The question is at which biaxial strain in the (001) plane the static permittivity of HfGeO4 (I4_1/a) reaches 18.18, within 0.05. I approached it with PBEsol calculations in the unnamed plane-wave code. Runs are possible at -1.2, 0, +1.2 and +2.4 % and at no other settings.

At 0 %, the calculation gives 17.83. Because the result is too low and the trend is not yet known, I ran a second calculation at +2.4 %. The result was 18.61. Drawing a straight line through the two most recent points puts the target near +1.1 %, so the next run is at +1.2 %, the closest setting available, and it yields 18.15. This lies within the tolerance, so the search ends here.